**Screening crystals that contain zirconium for a target formation energy**

One of 11 crystals that contain zirconium is wanted with a formation energy of -0.510 eV/atom, within 0.060 eV/atom. Candidates are calculated one at a time with PET-OMat-S, using UPET 0.3.1. What earlier calculations tell us about the mean nearest-neighbour distance of the candidates is summarised in this table.

<table>
<tr><th>candidate</th><th>mean nearest-neighbour distance (Å)</th></tr>
<tr><td>Zr2TaCo3 (Cm)</td><td>2.459</td></tr>
<tr><td>ZrTaC2 (P-3m1)</td><td>2.278</td></tr>
<tr><td>ZrTaSiGe (Pmm2)</td><td>2.671</td></tr>
<tr><td>ZrHfAlN3 (P3m1)</td><td>2.161</td></tr>
<tr><td>Zr3Hf2TiN4 (Cm)</td><td>2.194</td></tr>
<tr><td>ZrPtRuSi2 (I-4m2)</td><td>2.496</td></tr>
<tr><td>Zr5HfN6 (P-6m2)</td><td>2.292</td></tr>
<tr><td>ZrNi2PtSi4 (Pm)</td><td>2.379</td></tr>
<tr><td>NaZrS2 (R3m)</td><td>2.675</td></tr>
<tr><td>ZrHf2TiN4 (Cmmm)</td><td>2.221</td></tr>
<tr><td>Zr4Hf3N7 (C2/m)</td><td>2.263</td></tr>
</table>

In earlier calculations on crystals that contain zirconium, a larger mean nearest-neighbour distance has mostly been accompanied by a higher formation energy, which gives the search a sensible direction.

To start with, Zr3Hf2TiN4 is calculated and gives -1.426 eV/atom.

Being too low, the result points towards a larger mean nearest-neighbour distance, so Zr2TaCo3 is tried next. Its mean nearest-neighbour distance is 2.459 Å, and it yields -0.149 eV/atom.

A straight line through the last two results puts the target at a mean nearest-neighbour distance of about 2.384 Å. Of the crystals left, ZrNi2PtSi4 comes closest with 2.379 Å, and it gives -0.501 eV/atom.

This result is close enough to the target of -0.510 eV/atom, which makes this crystal the one sought.